# Finding the pressure that gives Lu2Bi2AsCl (P3m1) the wanted lattice parameter a

For Lu2Bi2AsCl (P3m1), the pressure is varied until the lattice parameter a is 3.736 Å within 0.007 Å. Each run is a PBE+D3(BJ) calculation in VASP 6.6.1. Runs are possible only at 0, 1, 2, 3 and 4 GPa.

The first run, at 0 GPa, gives 3.797 Å. Next run: 1 GPa, chosen because the value is too high and pressure usually shortens the lattice parameters. It gives 3.765 Å. Following a straight line through the last two runs, about 1.9 GPa should hit the target. At 2 GPa, the nearest setting available, the result is 3.733 Å. This is within the tolerance, so the search ends.

The runs, in the sequence they were carried out:

```
pressure (GPa)	a (Å)
0	3.797
1	3.765
2	3.733
```